This search looks for a crystal with a bulk modulus of 87.5 GPa, within 4.0 GPa, among 9 crystals of space group Pm-3m. Each candidate is calculated separately with PBEsol as implemented in VASP. Earlier calculations give the following values of volume per atom for the candidates.

```
candidate  volume per atom (Å³)
SrB6                      10.40
Cs3RbCl4                  39.80
Ba3MgS4                   29.11
BaB6                      10.99
ScAl3N4                    9.18
CaB6                      10.06
La3PbTe4                  33.15
Ca3SnSe4                  25.66
Sc4SbAs3                  21.09
```

Among crystals of space group Pm-3m, a larger volume per atom has in earlier results mostly gone with a lower bulk modulus, and the choice is made accordingly.

The first calculation, for La3PbTe4, gives 55.9 GPa. The result is too low. The next candidate therefore has a smaller volume per atom: Ba3MgS4, at 29.11 Å³, which gives 49.6 GPa. Against the rule of thumb, Ba3MgS4 lies further from the target than the previous candidate. The volume per atom is therefore not the only factor, and the search goes on. Since the value falls short of the target, the search moves to a smaller volume per atom and takes Sc4SbAs3 (21.09 Å³). Its result is 85.2 GPa. With this result the target of 87.5 GPa is met within the tolerance, and the search among the crystals ends here.